**Searching crystals with the half-Heusler structure for a chosen minimum optical phonon frequency**

There are 15 crystals with the half-Heusler structure to choose from, and the one wanted has a minimum optical phonon frequency of 145 cm⁻¹, to within 5 cm⁻¹. Its minimum optical phonon frequency is found by calculations with PBE in VASP 6.6.1, done for one candidate after another. The table below lists the volume per atom of each candidate, taken from earlier calculations.

| candidate | volume per atom (Å³) |
|---|---|
| NaLiS | 19.93 |
| YAlAu | 24.01 |
| PtMoSi | 17.30 |
| HfPtSi | 18.88 |
| YPtBi | 25.57 |
| PdMoSi | 17.30 |
| HfPdSn | 21.41 |
| LuPtBi | 24.70 |
| MnCuSb | 18.80 |
| AlNiCu | 14.47 |
| MnPtSi | 16.33 |
| TiPtSi | 17.09 |
| ScAlAu | 21.20 |
| NiSiGe | 14.71 |
| NiMoSi | 14.67 |

Among crystals with the half-Heusler structure, the minimum optical phonon frequency has mostly been found to decrease as the volume per atom becomes larger in earlier results, so this helped decide which candidate to try next. Starting with TiPtSi, the minimum optical phonon frequency comes out as 247 cm⁻¹. The result lies above the target, so YPtBi is tried next, as its volume per atom is larger (25.57 Å³). It gives 108 cm⁻¹. A linear estimate points to a volume per atom of about 23.31 Å³. Among the remaining crystals, YAlAu is closest (24.01 Å³). For it, 132 cm⁻¹ is found. The value is too low. The next choice is therefore HfPdSn, which has a smaller volume per atom of 21.41 Å³, and its result is 146 cm⁻¹. With this value inside the tolerance, this crystal is the one that was looked for.